This part concerns K2Ba3Sr3 (R3m). Using PET-OMAD-S calculations in UPET, I search for the share of Sr replaced by Ca at which its lattice parameter a is 6.85 Å, give or take 0.01 Å. Runs are possible only at 0, 33.3, 66.7 and 100 %, so the answer has to come from these settings.

At 66.7 % I get 6.80 Å.

The value is below the target, and with a single point I cannot tell which way to move. I tried 33.3 % next and got 6.85 Å. This is within the tolerance, so I stopped the search after two runs.